At which biaxial strain in the (001) plane does the isotopically pure lattice thermal conductivity at 300 K of AlP (zinc blende) come to 116.07 W/(m K), within 0.60 W/(m K)? I answered this with PET-MAD-S 1.6 calculations in UPET. The settings are limited to -1, 0, +1 and +2 %, so any run has to use one of them.

My first run was at −1 %. It gave 118.45 W/(m K).

Starting from the extreme setting gave a result above the target, so there was only one direction left to go. I moved to +1 %, and the result was 110.86 W/(m K).

A linear estimate from the last two runs points to about −0.4 %. I used 0 %, the closest available setting, and it gave 115.88 W/(m K).

Since this lies within the tolerance, no further runs were needed. The search took three runs in total.